## Selecting from crystals of space group C222 by Young's modulus

The aim is to find which of 11 crystals of space group C222 has a Young's modulus of 120 GPa, to within 7 GPa. The Young's modulus is calculated for one candidate at a time with MACE-MPA-0 in MACE.

Previously calculated values of the volume per atom are as follows for each candidate.

```
candidate,volume per atom (Å³)
Al8NiAgIr2,15.74
CoCuSn8,23.49
W2MoSi6,13.41
Sn9Pb3O16,18.36
CoAgSn8,24.36
Hf2CoPd3Si4,15.05
Al4Ga2SbAs4P,23.87
HfNbGe2O8,12.77
Cd6TeSeS4,28.47
CoAuSn8,24.25
Y2Fe3CoB4,12.28
```

In earlier results for crystals of space group C222, those with a larger volume per atom have mostly had a lower Young's modulus. This trend, which holds for crystals of space group C222, is used to guide the choice.

Starting with CoAuSn8, the result is 48 GPa. The value is below the target. The next candidate has a smaller volume per atom: CoCuSn8, at 23.49 Å³, which gives 47 GPa. The result for CoCuSn8 moved away from the target, against the rule of thumb, so the volume per atom is not all that counts. As the result is too low, the search moves to a smaller volume per atom, choosing Sn9Pb3O16 (18.36 Å³). This gives 40 GPa. Sn9Pb3O16 goes against the expected trend, moving the result away from the target. Other factors besides the volume per atom must matter. As the result is too low, the search moves to a smaller volume per atom, choosing Hf2CoPd3Si4 (15.05 Å³). This gives 171 GPa. On a linear estimate, the target corresponds to a volume per atom near 16.34 Å³. Among the remaining crystals Al8NiAgIr2 is closest, at 15.74 Å³, and its result is 119 GPa. This crystal is therefore the one that was looked for, and no further candidates need checking.